The aim is to find the pressure at which the band gap of AlIn2N3 (Cmc2_1) reaches 1.712 eV, within 0.020 eV. Calculations with HSE06@PBE in GPAW are used to answer this. Before these calculations, the structures were relaxed with a different method, PBE. The choice is limited to 0, 5, 10 and 20 GPa, because runs were possible only at these settings.

A first run at 0 GPa results in 1.449 eV. With the first run at the limit of the range and its value too low, only the settings on the far side were left to try. 5 GPa came next and gave 1.597 eV. A straight line through the last two runs reaches the target at about 8.9 GPa. The nearest available setting is 10 GPa, which gives 1.724 eV. This meets the target within the tolerance, which ended the search.

The complete set of runs, in the order in which they were made, is shown in the table below.

```
pressure (GPa)  band gap (eV)
0                       1.449
5                       1.597
10                      1.724
```